The aim is to find, among 9 point defects in crystals that contain molybdenum, one whose change in volume per atom is 5.5 % to within 0.1 %. Each candidate is calculated in turn with rev-vdW-DF2, using VASP.

Earlier calculations give the distance to the site's neighbours of each candidate, listed below.

```
candidate   crystal structure                      defect  mean distance to neighbours (Å)
TiWMoS6                  P3m1                    4.17% As                             2.55
CrMoSe2S2                P3m1                       25% P                             2.41
Mo2TeS3                  P3m1  Se-doped, cell of 24 atoms                             2.53
Mo2Te3Se               P2_1/m                    16.7% As                             2.53
Nb2WMoS8                P-6m2  Br-doped, cell of 36 atoms                             2.65
WMo3Te6Se2               Pmm2  Bi-doped, cell of 24 atoms                             3.08
WMo3Se8                  Pmm2  Nb-doped, cell of 24 atoms                             2.57
Mo4Se5S3                 P3m1                     6.67% P                             2.43
WMoTeSe3                 P3m1                     5.56% I                             2.78
```

To pick the next candidate, it helps that in earlier results for point defects in crystals that contain molybdenum, those with a larger distance to the site's neighbours mostly had a larger change in volume per atom.

1. The first candidate is WMoTeSe3 with 5.56% I, and its change in volume per atom comes out as 0.9 %.
2. Below the target. Bi-doped WMo3Te6Se2 has a larger distance to the site's neighbours, 3.08 Å, and gives 5.5 %.

This is the crystal we were looking for, so the search stops here.